Which of 11 crystals that contain hafnium has a Young's modulus of 47 GPa, within 10 GPa? The Young's modulus is calculated with PET-OMat-S in UPET, one candidate at a time. For every candidate, the mean nearest-neighbour distance is already available from previous calculations and is listed below.

```
candidate       structure  mean nearest-neighbour distance (Å)
Zr2HfAl3Ni3          Amm2                                 2.57
Zr3HfC2N2            Pmm2                                 2.30
HfPdGe       half-Heusler                                 2.66
Hf3RuN4              R-3m                                 2.22
Hf2GeSn               R3m                                 2.78
HfTi2NbO8            Cmm2                                 2.00
Hf2CrWN2             P4mm                                 2.17
HfTiCrN3             I4mm                                 2.06
Hf2Ti2CN3             R3m                                 2.20
ZrHfZn6              I4mm                                 2.77
HfTiB2             P2_1/m                                 2.13
```

Earlier results for crystals that contain hafnium show that those with a larger mean nearest-neighbour distance mostly have a lower Young's modulus. This guides the choice of candidates.

The first candidate is HfPdGe, with a Young's modulus of 141 GPa. Too high, so next comes a crystal with a larger mean nearest-neighbour distance: Hf2GeSn, at 2.78 Å. It gives 53 GPa. That is the crystal sought. Search complete after two runs.